This search seeks the biaxial strain in the (0001) plane at which the maximum zone-centre phonon frequency without LO shift of MgPb2Se3 (P-3m1) equals 232.42 cm⁻¹ within 1.00 cm⁻¹, computed with PBEsol in VASP. Calculations are available only at -2.4, -1.2, 0, +1.2 and +2.4 %.

The run at 0 % returns 226.26 cm⁻¹. A second point is needed, as the value is too low and its trend unknown. At +1.2 %, it is 220.40 cm⁻¹. A linear estimate from the last two runs points to about -1.3 %. We run the nearest setting, -1.2 %, and obtain 232.25 cm⁻¹. This satisfies the tolerance, and the search is complete after three runs.

The table below lists every run in chronological order.

\begin{tabular}{lr}
\hline
strain (\%) & max. phonon at Γ, no LO shift (cm⁻¹) \\
\hline
0 & 226.26 \\
1.2 & 220.40 \\
-1.2 & 232.25 \\
\hline
\end{tabular}